I wanted to find, among 10 crystals that contain lead, one with a net spin moment per atom of 0.495 μB give or take 0.030 μB. Each candidate was calculated in turn with PBEsol in VASP 6.6.1.

For each candidate, the mean nearest-neighbour distance is known from earlier calculations and is shown below.

| candidate | structure | mean nearest-neighbour distance (Å) |
|---|---|---|
| Mn2GaCo4Pb | R-3m | 2.415 |
| SrZrRuPbO6 | I-4 | 2.114 |
| NiWPb2O6 | Fm-3m | 2.109 |
| ErZnPb | half-Heusler | 2.879 |
| FeCoCuPb | F-43m | 2.631 |
| Fe3Co3Pb2C2 | P-4m2 | 2.079 |
| Fe2SnPb | P-6m2 | 2.642 |
| HfRuPb2O6 | Fm-3m | 2.146 |
| FeGePb | Ima2 | 2.634 |
| MnCu2PbS4 | I-42m | 2.297 |

In earlier results for crystals that contain lead, the ones with a larger mean nearest-neighbour distance mostly had a larger net spin moment per atom, which is what I used here. First I calculated HfRuPb2O6 and got 0.200 μB. To bring the value up, Mn2GaCo4Pb is chosen for its larger mean nearest-neighbour distance (2.415 Å). Result: 1.148 μB. A straight line through the last two results puts the target at a mean nearest-neighbour distance of about 2.230 Å. Of the candidates left, MnCu2PbS4 comes nearest with 2.297 Å, and it gives 0.383 μB. Short answer: I didn't find one. Based on the results so far and the rule behind the search, the crystal should have a mean nearest-neighbour distance between 2.297 Å and 2.415 Å, and I have no untried candidate in that range. For reference, the closest was MnCu2PbS4 with 0.383 μB.